For Sn (I4_1/amd), the pressure giving a Fermi velocity of 13.4 ×10⁵ m/s within 0.1 ×10⁵ m/s is searched for, using PBEsol as implemented in FLEUR. The settings considered here are restricted to 0, 1, 2 and 3 GPa.

The first run, at 1 GPa, yields 13.1 ×10⁵ m/s. As the value lies below the target and one run alone does not indicate the trend, 0 GPa is tried next, giving 12.9 ×10⁵ m/s. The last step went in the wrong direction, so 3 GPa, on the other side, is tried next. It gives 13.4 ×10⁵ m/s. The target is thus reached within the tolerance, and the search was completed after three runs.